# Reaching a target band gap in MgSnBr6 (single layer) by adjusting the share of Br replaced by I

This section asks what share of Br replaced by I brings the band gap of MgSnBr6 (single layer) to 1.044 eV. A tolerance of 0.040 eV applies, and the calculations use LDA in VASP 6.6.1. The crystal structures were relaxed beforehand with PBE. No settings other than 0, 16.7, 66.7, 83.3 and 100 % can be run.

The search begins at 0 %, which yields 1.955 eV. The first run used an extreme setting, and its value was too high. Only settings on one side therefore remain. The next run uses 66.7 %. It gives 1.172 eV. Fitting a straight line through the last two runs suggests about 78 %. At 83.3 %, the nearest available setting, the value is 0.966 eV. The settings 66.7 % and 83.3 % are neighbours, and their results enclose the target of 1.044 eV. Both fall outside the tolerance. Of the two, 83.3 % is closer, with 0.966 eV. The target would be reached at about 77 % on a straight line between them.